Finding the strain along [100] under uniaxial stress that gives LaScTa2O8 (Cm) a chosen minimum direct gap

At what strain along [100] under uniaxial stress does the minimum direct gap of LaScTa2O8 (Cm) come to 3.703 eV, give or take 0.006 eV? This search answers the question with PBEsol calculations run in VASP. Runs are available at -2, -1, 0, +1 and +2 % and at no other settings.

Starting at +2 %, we get a result of 3.747 eV. With the first run at a limit of the range and its value too high, the remaining choices all lie on one side. The run at 0 % yields 3.688 eV.

Between 0 % and +2 % the result crosses the target, so the next run is at +1 %. It gives 3.719 eV. No setting reaches the target of 3.703 eV. It lies between the results for the neighbouring settings 0 % and +1 %, but neither is within the tolerance. The closest is 0 %, with 3.688 eV. A straight line between the two results would reach the target at about +0.5 %.